The question is at which biaxial strain in its plane the ionisation energy of HfSn2SeS5 (single layer) reaches 5.87 eV, within 0.02 eV. Calculations with PBE in GPAW 26.7.0 answer it. Geometries come from a separate, earlier relaxation with PBEsol. Calculations are available only at -2.4, -1.2, 0, +1.2 and +2.4 %, so the answer must be chosen from these settings.

In the first run, at 0 %, the value obtained is 6.10 eV. With the value above the target and no slope available from one run, a second run is made at +1.2 %, giving 6.20 eV. A linear estimate from the last two results puts the target at about -2.8 %, so the run is made at -2.4 %, the closest setting available, and gives 5.88 eV. This meets the target: at -2.4 %, the value is 5.88 eV, found after three runs.

A complete list of the runs, in the order they were made, appears in the table below.

```
strain (%)  ionisation energy (eV)
0                             6.10
1.2                           6.20
-2.4                          5.88
```